Runs with PBEsol in VASP are used to pin down the strain along [010] under uniaxial stress at which the mean nearest-neighbour distance of KNaTiO3 (C2/c) equals 2.069 Å, to within 0.001 Å. The set-up allows -3, -1.5, 0, +1.5 and +3 % only, so any answer has to come from one of these.

The first run, at +1.5 %, gives 2.072 Å. 0 % was chosen next because stretching a crystal usually moves its atoms apart and the last value was too high. It comes out at 2.067 Å. No setting hits the target. 0 % and +1.5 % are neighbours and 2.069 Å lies between their results, but neither is within the tolerance. Closest is 0 % at 2.067 Å. A straight line between the two reaches 2.069 Å at about +0.6 %.